How pressure controls the minimum direct gap of KLaHfTiO6 (F-43m)

We look for the pressure that gives KLaHfTiO6 (F-43m) a minimum direct gap of 3.687 eV, to within 0.005 eV. Each run is an HSE03 calculation in VASP. The geometry was not relaxed here. That step used r2SCAN beforehand. Only a limited set of settings is available. It consists of 0, 2, 4, 6 and 8 GPa.

Run one is at 2 GPa. It yields 3.609 eV. Below target. To learn which way to move, a second run is made at 4 GPa. It gives 3.637 eV.

By a straight line through the last two points, the target lies at about 7.6 GPa. The run at 8 GPa, the nearest setting, gives 3.688 eV. That is close enough to 3.687 eV. The search stops after three runs.